We look for the pressure that brings the density of states near the Fermi level of LuYZrTa (Pmm2) to 0.84 states/eV per atom, within 0.01 states/eV per atom, using r2SCAN calculations in VASP. The accessible settings are limited to 0, 2, 4 and 8 GPa.

The first run, at 0 GPa, gives 0.96 states/eV per atom. An extreme setting was tried first, and its value is too high. The search therefore moves to the remaining side, starting with 2 GPa, which yields 0.92 states/eV per atom. Since the last step fell short, the search goes on to 8 GPa, which gives 0.84 states/eV per atom. The result is close enough to 0.84 states/eV per atom, and the search is complete after three runs.